Here the goal is a maximum zone-centre phonon frequency without LO shift of 284.8 cm⁻¹, to within 5.0 cm⁻¹, and the candidates are 10 crystals with the Heusler structure. Using PET-OMat-S in UPET 0.3.1, we calculate them one at a time.

Previous calculations provide a starting point: the volume per atom of each candidate, shown here.

| candidate | volume per atom (Å³) |
|---|---|
| AlNi2Ge | 12.241 |
| LiGa2Sn | 21.057 |
| Zr2HfGa | 20.559 |
| Zr2HfIn | 22.250 |
| Zr2HfAl | 20.968 |
| AgAuPd2 | 16.612 |
| ZrAlCu2 | 15.164 |
| FeNi2Sb | 13.510 |
| MgIr2Ge | 14.509 |
| AlCu2Au | 14.078 |

Past results for crystals with the Heusler structure point the way, since a larger volume per atom in these crystals has mostly come with a lower maximum zone-centre phonon frequency without LO shift.

The search begins with LiGa2Sn, giving 176.2 cm⁻¹. Since the value falls short, we look for a smaller volume per atom and choose AlCu2Au, with 14.078 Å³. Its result is 224.5 cm⁻¹. The result is below the target, so we turn to a crystal with a smaller volume per atom, namely AlNi2Ge (12.241 Å³), which gives 283.6 cm⁻¹. That settles it: this crystal is the one we were after.